Biaxial strain in the (001) plane needed for the target density of Ru3WO8 (Pmmm)

The task is to find the biaxial strain in the (001) plane giving Ru3WO8 (Pmmm) a density of 8.100 g/cm³, to within 0.009 g/cm³. Runs are done with PBEsol in VASP. The available settings are limited to -0.5, 0, +0.5 and +1 %.

Starting at 0 % gives 8.046 g/cm³.

It is known that stretching a crystal usually lowers its density. With the value too low, the next setting is -0.5 %, and it gives 8.104 g/cm³.

This is close enough to the target, and the search ends after two runs.

Between the runs, linear interpolation places exactly 8.100 g/cm³ at about -0.466 %.